## The volume per atom of TaNb3AsP3 (Cm) as a function of biaxial strain in the (001) plane, with a search for a target value

Using r2SCAN in VASP, I searched for the biaxial strain in the (001) plane that gives TaNb3AsP3 (Cm) a volume per atom of 16.0 Å³, within 0.1 Å³. I can give results for -4.5, -3, -1.5 and 0 % only, since these are the settings at which runs are possible.

The run at 0 % comes first and gives 16.3 Å³. Because stretching a crystal usually gives it more volume and the current value is too high, the next setting to try is −3 %. It gives 15.7 Å³.

From a straight line through the last two points, the target should lie at about −1.5 %. The closest setting I can use is −1.5 %, and it gives 16.0 Å³. With this, the search is done. The result is within the tolerance, and it took three runs.